BaSrTiRuO6 (P4mm): volume per atom against biaxial strain in the (110) plane

We search for the biaxial strain in the (110) plane that brings the volume per atom of BaSrTiRuO6 (P4mm) to 12.64 Å³. The tolerance is 0.03 Å³. All runs use PBE in VASP 6.6.1. The settings available for runs are -2.25, -1.5, -0.75 and 0 %, and no others.

We start at 0 %. The result is 12.69 Å³. So far the result is too high. Since stretching a crystal usually gives it more volume, the next run uses −1.5 %. The result is 12.44 Å³.

The target lies between the results at −1.5 % and 0 %. The next run is at −0.75 %, between the two. It gives 12.56 Å³. Between −0.75 % and 0 % the result passes the target of 12.64 Å³. Still, neither setting comes within the tolerance. We report 0 %, with 12.69 Å³, as the closest. The target would be reached at about −0.29 % on a straight line between them.